Question: which of 11 crystals of three elements has an effective hole mass of 0.874 mₑ, within 0.050 mₑ? The effective hole mass is calculated for one candidate at a time with LDA in Quantum ESPRESSO 7.5. Structures used here had been relaxed beforehand with PBEsol.

The table below lists the minimum direct gap of each candidate, taken from earlier calculations.

| candidate | minimum direct gap (eV) |
|---|---|
| Cd2SeS (P-4m2) | 0.5 |
| Sc2AlN3 (R3) | 2.1 |
| Al2SbAs (F-43m) | 0.4 |
| NaLaSe2 (R-3m) | 2.5 |
| YGaN2 (P-4m2) | 1.8 |
| Au2GeS3 (Fdd2) | 0.7 |
| ScInO3 (Cm) | 2.8 |
| ScInN2 (R-3m) | 2.6 |
| ScAlO3 (R3m) | 4.4 |
| ZnBe2N2 (P-3m1) | 3.7 |
| AlIn2N3 (R3) | 0.6 |

Earlier results for crystals of three elements show that those with a larger minimum direct gap mostly have a larger effective hole mass. This guides the choice of candidates.

Run 1: Al2SbAs, with 0.167 mₑ. Too low. Moving to a larger minimum direct gap, the next candidate is YGaN2 (1.8 eV), which gives 1.366 mₑ. Too high. Moving to a smaller minimum direct gap, the next candidate is AlIn2N3 (0.6 eV), which gives 0.306 mₑ. With the result too low, the search moves to Au2GeS3, whose minimum direct gap is 0.7 eV, a larger value. It yields 0.850 mₑ. The crystal meets the requirement, so no further candidates are checked. Total: four runs.